This search looked for the strain along [100] under uniaxial stress at which FeCoB2 (I-4m2) had a uniaxial stress of -2.9 GPa, within 0.3 GPa. All runs used PET-OMat-S in UPET. Runs could be carried out only at -1, -0.5, +0.5 and +1 %.

The first run, at -0.5 %, gave -1.4 GPa. So far the value had been too high. It is established that more stretching needs more tensile stress, so -1 % was chosen for the next run, and it gave -2.7 GPa. This was within the tolerance, and the search ended there.